We search 10 films that contain oxygen for one whose electron affinity equals 1.5 eV within 0.1 eV. Each candidate in turn gets a calculation with PBEsol in Quantum ESPRESSO. Earlier calculations provide the following values of the mean nearest-neighbour distance for the candidates.

| candidate | crystal structure | film | mean nearest-neighbour distance (Å) |
|---|---|---|---|
| Mg2Si2SO5(100) | – | 12 Å, S at the surface | 1.752 |
| SiO2(001) | P4_32_12 | 4.6 Å | 1.575 |
| NaScO2(11-20) | R-3m | 9.4 Å | 2.103 |
| ZrHfO4(110) | I4_1/a | 3.6 Å | 1.981 |
| MoO2(001) | Fd-3m | 8.1 Å | 1.944 |
| YTaO4(001) | P2_1 | 15.9 Å | 2.026 |
| LaYO3(010) | C2/m | 5.7 Å | 2.225 |
| NbAlO4(100) | C2/m | 5.8 Å | 1.842 |
| CdSnO3(0001) | R-3 | 10.0 Å | 2.085 |
| HfO2(001) | rutile | 11.2 Å | 2.008 |

The choice follows a trend from earlier results for films that contain oxygen: those with a larger mean nearest-neighbour distance mostly have a smaller electron affinity.

Starting with MoO2(001), we find an electron affinity of 4.3 eV. The result lies above the target. We therefore turn to LaYO3(010), whose mean nearest-neighbour distance of 2.225 Å is larger, and obtain 1.5 eV. So the search ends here, with the crystal it looks for.